Using PBE in Quantum ESPRESSO 7.5, we go through 15 crystals that contain vanadium one by one, looking for a density of states near the Fermi level of 1.236 states/eV per atom within 0.040 states/eV per atom. For each candidate, the mean nearest-neighbour distance from earlier calculations is as follows.

| candidate | structure | mean nearest-neighbour distance (Å) |
|---|---|---|
| ScVC2 | R-3m | 2.1496 |
| V3Si | Fm-3m | 2.5645 |
| LaVSO2 | P4/mmm | 2.2228 |
| TaVC2 | R-3m | 2.1486 |
| VSi | rock salt | 2.4430 |
| VWCN | R3m | 2.0705 |
| VFe | CsCl type | 2.4957 |
| Nb2VCN2 | P-3m1 | 2.1494 |
| VNiF | R3m | 2.2106 |
| NbV2Al | Ama2 | 2.5132 |
| VRuSi | half-Heusler | 2.4735 |
| V2PC | P4/mmm | 2.2535 |
| TiVMnCo | P4mm | 2.5096 |
| Hf2VMoSi4 | Pmmm | 2.5702 |
| NbV3N4 | Pm-3m | 2.1061 |

Earlier results for crystals that contain vanadium show that those with a larger mean nearest-neighbour distance mostly have a higher density of states near the Fermi level, which helps choose where to look next.

The search begins with Nb2VCN2. Its density of states near the Fermi level is 0.634 states/eV per atom.

Below the target. VSi has a larger mean nearest-neighbour distance, 2.4430 Å, and gives 1.002 states/eV per atom.

Too low a value calls for a larger mean nearest-neighbour distance. The candidate V3Si, with 2.5645 Å, is calculated next and gives 1.269 states/eV per atom.

With that, the crystal we were after is found, after three runs.